Calculations with PBE in GPAW are used to find the biaxial strain in the (001) plane that brings the density of MnZn3 (P4/mmm) to 7.45 g/cm³ within 0.01 g/cm³. Only the following settings can be evaluated: -0.8, 0, +0.8 and +1.6 %.

The search begins at 0 %, which gives 7.57 g/cm³. With the result too high, the next setting is chosen on the side indicated by physics: stretching a crystal usually lowers its density. The run at +0.8 % returns 7.51 g/cm³. Using a linear estimate from the last two runs, the target lies at about +1.60 %. The nearest available setting, +1.6 %, gives 7.46 g/cm³. The result agrees with the target of 7.45 g/cm³ within the tolerance, so no further runs are needed.